The aim is to find, among 15 crystals of three elements, a crystal with an effective hole mass of 1.36 mₑ, allowing 0.09 mₑ. Calculations with WC in FLEUR MaX-R8.1 are done for one candidate after another. All calculations start from crystal structures that were first relaxed with PBE.

Earlier calculations provide the band gap for all of the candidates, summarised in the table that follows.

| candidate | structure | band gap (eV) |
|---|---|---|
| Zr2Pb3O7 | I4/mmm | 2.03 |
| Cs2IF | P4/mbm | 3.15 |
| LuAlO3 | R3c | 4.99 |
| CaPbF4 | P4/mmm | 4.42 |
| CsMgCl3 | P6_3/mmc | 5.02 |
| Li4AgI5 | I4/mmm | 1.40 |
| K8SeO3 | Pm-3m | 1.38 |
| ZnSiN2 | P3m1 | 0.63 |
| Al3AsP2 | I-4m2 | 1.39 |
| PbClF | P4/nmm | 3.32 |
| Ge3SnO8 | Cmmm | 0.77 |
| GaBP2 | R3m | 0.39 |
| BaPbO2 | P4/mmm | 0.68 |
| ScSbO4 | Cmmm | 1.38 |
| Mg3SO2 | P-3m1 | 0.41 |

Earlier results for crystals of three elements show that those with a larger band gap mostly have a larger effective hole mass. This trend guides the choice among the candidates.

The search starts with ScSbO4, whose effective hole mass is found to be 1.62 mₑ. Being above the target, this result leads us to Ge3SnO8, which has a smaller band gap of 0.77 eV. The calculation returns 1.40 mₑ. Since this result falls within the tolerance, this is the crystal that was sought, found after two runs.